# Screening crystals that contain manganese for a prescribed Young's modulus

Which of 12 crystals that contain manganese has a Young's modulus of 182.33 GPa, within 8.00 GPa? Candidates are calculated one at a time with MACE-MPA-0 in MACE. We list the volume per atom of the candidates in the table below. The values are taken from earlier calculations.

```
candidate                  volume per atom (Å³)
RbMnF3 (cubic perovskite)                 16.24
MnFeNi2PdPt3 (Amm2)                       13.91
MnZn5Te4Se2 (Cm)                          27.97
MnNi2Pd (I-4m2)                           12.78
La4Mn2FeCoSn4 (I-42m)                     25.52
MnFe2Ni9 (Cmmm)                           11.25
MnW (CsCl type)                           13.29
Mn2Ni5Pt (Cmmm)                           12.16
MnCuHg2 (P4/mmm)                          17.66
MnCoPd (P3m1)                             13.54
MnMoS3 (P2_1/m)                           17.61
MnFeSi (P6_3/mmc)                         11.33
```

The choice of candidates is guided by earlier results for crystals that contain manganese. In these, the Young's modulus is mostly lower when the volume per atom is larger.

The search starts with MnCuHg2, which gives 56.90 GPa.

The value lies below the target. The next choice is MnFe2Ni9, with a smaller volume per atom of 11.25 Å³. It gives 259.93 GPa.

A linear estimate from the last two results places the target near a volume per atom of 13.70 Å³. The closest remaining candidate is MnCoPd, at 13.54 Å³, which gives 131.83 GPa.

From a straight line through the last two results, the target lies at a volume per atom of about 12.64 Å³. The next candidate is MnNi2Pd, with 12.78 Å³. Its result is 181.90 GPa.

The crystal therefore meets the target. No further candidates were examined.